The aim is to find which of 10 crystals that contain cadmium has a band gap of 2.41 eV, within 0.20 eV. The band gap is calculated with HSE06 in VASP, one candidate at a time. Before these calculations, all structures were relaxed with PBEsol. For all candidates, the mean atomic mass is known in advance, as shown below.

| candidate | structure | mean atomic mass (u) |
|---|---|---|
| Mg2Cd2TeSe3 | C2 | 80 |
| CaCdC2O6 | R-3 | 27 |
| Cd3HgSeS3 | P3m1 | 89 |
| CdCuAgGeSe4 | I-4 | 84 |
| BaCdWMoO8 | I-4 | 55 |
| ZnCd3Te2SeS | Pm | 96 |
| MgCdF4 | Cmmm | 35 |
| K2Cd2O3 | P2_1/c | 50 |
| CdGeAsP | P1 | 73 |
| Mg2ZnCdO4 | Cm | 36 |

Among crystals that contain cadmium, a higher mean atomic mass has mostly gone together with a smaller band gap in earlier results, and the search uses this as a guide.

The first calculation, for CdCuAgGeSe4, yields a band gap of 0.80 eV.

The value is below the target. The next candidate therefore has a lower mean atomic mass: CdGeAsP, at 73 u, gives 0.00 eV.

Against the rule of thumb, CdGeAsP gave a value further from the target. The mean atomic mass alone does not decide the outcome, and the search goes on. Since the last result is too low, K2Cd2O3 is chosen next for its lower mean atomic mass of 50 u. The calculation gives 1.91 eV.

Joining the last two results with a straight line points to a mean atomic mass of about 44 u. Among those still untried, Mg2ZnCdO4 (36 u) is nearest, and its result is 2.39 eV.

This is the crystal the search was looking for, so no further candidates need to be checked.